## Finding the biaxial strain in the (10-10) plane at which Li2ICl (R-3m) reaches a chosen minimum direct gap

Suppose we need Li2ICl (R-3m) with a minimum direct gap of 4.172 eV, within 0.009 eV. Which biaxial strain in the (10-10) plane achieves this? Calculations with HSE06@PBE in GPAW will tell. Structural relaxation was not part of these runs: it had been done before with LDA. Calculations are available only at the following settings: -3.6, -2.4, -1.2 and 0 %.

Starting at 0 %, the calculation yields 4.269 eV. Here the first result is too high, and it came from an extreme setting. That leaves settings on one side only. Taking -1.2 % next, we obtain 4.228 eV. Drawing a straight line through the last two points gives an estimate of about -2.8 %. We run the nearest setting, -2.4 %, and get 4.169 eV. We have reached the target of 4.172 eV within the tolerance, so we stop.